The task is to pick, from 8 crystals with the wurtzite structure, a crystal whose elastic constant C12 is 107.2 GPa, give or take 1.0 GPa. Each candidate is calculated in turn with WC, using SIESTA 5.4.2.

Here are the candidates together with their volumes per atom, taken from earlier calculations.

| candidate | volume per atom (Å³) |
|---|---|
| InP | 25.894 |
| MgTe | 33.629 |
| AlSb | 29.645 |
| ZnSe | 22.991 |
| CdS | 24.482 |
| InSb | 35.194 |
| GaSb | 29.039 |
| SiC | 10.492 |

Among crystals with the wurtzite structure, a larger volume per atom mostly goes together with a lower elastic constant C12, as earlier results show. This gives us a useful hint for choosing the next candidate.

To begin, we calculate GaSb and obtain an elastic constant C12 of 32.6 GPa.

Too low. So the next pick has a smaller volume per atom. SiC, with 10.492 Å³, gives 107.3 GPa.

The result for SiC, 107.3 GPa, meets the target of 107.2 GPa. The search is finished after two runs.